Which strain along [0001] under uniaxial stress gives GaInAsP (R3m) the wanted maximum zone-centre phonon frequency without LO shift

Goal: a maximum zone-centre phonon frequency without LO shift of 325.2 cm⁻¹ for GaInAsP (R3m), within 0.5 cm⁻¹, by choice of strain along [0001] under uniaxial stress. The runs are done with r2SCAN in VASP 6.6.1. Only the settings -0.75, 0, +0.75 and +1.5 % are available for runs.

At 0 %, the first calculation yields 322.6 cm⁻¹. This is too low, and one run does not show which way to go. A second run at +1.5 % gives 315.9 cm⁻¹.

A straight line through the last two points hits the target at about −0.58 %. At −0.75 %, the closest available, we obtain 325.3 cm⁻¹. This falls within the tolerance. The search is complete after three runs.